Sought among 8 crystals of space group Immm: a transverse speed of sound of 5.092 km/s, within 0.100 km/s. Candidates are calculated one at a time with PET-MAD-S 1.6 in UPET. Earlier calculations give the volume per atom of each candidate:

\begin{tabular}{lr}
\hline
candidate & volume per atom (Å³) \\
\hline
AlMo3 & 15.468 \\
HfTi2CN2 & 10.526 \\
TiV2C3 & 9.312 \\
Y3SeS2 & 22.042 \\
HfTa2C3 & 11.483 \\
ZrTi4N5 & 10.117 \\
Pb3Se2S & 28.629 \\
Ba3Al2In2 & 36.695 \\
\hline
\end{tabular}

Earlier results for crystals of space group Immm show that a larger volume per atom mostly goes with a lower transverse speed of sound. This guides the choice of candidates.

Candidate 1 is TiV2C3, with a transverse speed of sound of 5.482 km/s. The result is too high, which points to a larger volume per atom. The next candidate is therefore HfTa2C3, with a volume per atom of 11.483 Å³, and it gives 3.237 km/s. By a straight line through the last two results, the target lies near a volume per atom of 9.689 Å³. ZrTi4N5, at 10.117 Å³, comes nearest and gives 5.052 km/s. This crystal is the one looked for, and the search ends here.